# Finding the share of N replaced by C at which TaNbAl2N4O2 (P1) reaches the wanted lattice parameter b

The task is to find the share of N replaced by C giving TaNbAl2N4O2 (P1) a lattice parameter b of 5.8372 Å, to within 0.0002 Å. Runs are done with SevenNet-0 in SevenNet. At present, runs can be done only at 0, 6.25, 12.5 and 25 %.

Run 1 at 12.5 % gives 5.8438 Å. The value is too high. With one run the direction is unknown, so we try 6.25 %, which gives 5.8376 Å. The change went the right way but not far enough. Moving on to 0 % gives 5.8371 Å. That lies within tolerance of the target of 5.8372 Å. The search ends after three runs.